Among 13 crystals that contain lanthanum, which one has a formation energy of -0.744 eV/atom, within 0.100 eV/atom? I find out with r2SCAN calculations in GPAW, one crystal at a time.

The mean atomic mass of each candidate is already known and listed below.

| candidate | structure | mean atomic mass (u) |
|---|---|---|
| LaMg | CsCl type | 81.61 |
| NaLaTe2 | R-3m | 104.27 |
| La2YTaO7 | Cmmm | 59.97 |
| LaTiNO2 | I2_12_12_1 | 46.56 |
| LaPt2 | cubic Laves | 176.36 |
| La9Pd4Pt2 | P1 | 137.74 |
| Cs2LiLaCl6 | Fm-3m | 62.44 |
| LaIr3 | R-3m | 178.89 |
| LaTaO4 | Cmmm | 63.98 |
| LaAl2 | P6/mmm | 64.29 |
| BaLaAgTeO6 | F-43m | 60.77 |
| Li2LaIn | Heusler | 66.90 |
| LaLu2ScS6 | Pmn2_1 | 72.62 |

In earlier results for crystals that contain lanthanum, the mean atomic mass and the formation energy mostly rise together: a higher mean atomic mass usually means a higher formation energy. I let this guide the search.

1. I begin the search with LaTiNO2 and obtain -2.980 eV/atom.
2. This is too low, so I take a crystal with a higher mean atomic mass next: La9Pd4Pt2, whose mean atomic mass is 137.74 u. It gives -0.805 eV/atom.

This is the crystal I was looking for, so the search ends after two runs.